**Tuning the minimum direct gap of MgZn2CdS4 (P3m1) by thickness of a film with (11-20) faces**

At which thickness of a film with (11-20) faces does the minimum direct gap of MgZn2CdS4 (P3m1) reach 3.196 eV, within 0.040 eV? I answer this question with calculations using PBE in SIESTA 5.4.2. Calculations are available only at the following settings: 4, 6, 7.9 and 9.9 Å.

A first calculation at 6 Å yields 2.743 eV. Being below the target, this result calls for a second run to establish the direction. At 4 Å I obtain 3.213 eV. The result falls within the tolerance, and two runs were enough to reach it.